At which share of Ga replaced by Al does the band gap of GaInSeS (P3m1) come to 2.490 eV, within 0.030 eV? The search answers this with PBE0@PBE calculations in GPAW. These calculations start from structures relaxed with PBE+D3(BJ). Calculations are available only at 0, 33.3, 66.7, 83.3 and 100 %.

The search starts at 33.3 %. The result is 2.251 eV. This value is too low. One run does not show which way to go. A second run is therefore made at 83.3 %. It gives 2.572 eV. The last two runs define a straight line. It meets the target at about 71 %. The next run is at 66.7 %, the nearest available setting, and gives 2.505 eV. This value is close enough to the target. The search is complete.